For AlCo2CuO4 (C2/m), the question is which biaxial strain in the (001) plane gives a volume per atom of 10.50 Å³, within 0.02 Å³. Calculations with PBE, run in VASP 6.6.1, are used to answer it. Calculations are available only at the following settings: -2, -1, 0, +1 and +2 %.

At −1 %, the starting point, the result is 10.18 Å³. Because stretching a crystal usually gives it more volume, a result that is too low tells us which side to search on. The next run uses +1 % and gives 10.39 Å³. A straight line through the last two runs reaches the target at about +2.0 %. The nearest available setting is +2 %, which gives 10.50 Å³. Since this lies within the tolerance, the search is finished.

Each run mentioned above appears in the table below, listed in the order of execution.

```
strain (%)  volume per atom (Å³)
−1                         10.18
1                          10.39
2                          10.50
```